The strain along [001] under uniaxial stress at which Ba2ZrTiO6 (Fm-3m) has a volume per atom of 13.55 Å³ (tolerance 0.01 Å³) is determined from a series of PBEsol calculations with Quantum ESPRESSO. Calculations are available only at -3.6, -2.4, -1.2 and 0 %.

An initial calculation at -2.4 % gives 13.39 Å³. It is known that stretching a crystal usually gives it more volume. As the value so far is too low, the search continued with 0 %. The result was 13.56 Å³.

This meets the target within the tolerance. No further runs were made. An interpolated estimate of the setting for exactly 13.55 Å³ is -0.14 %.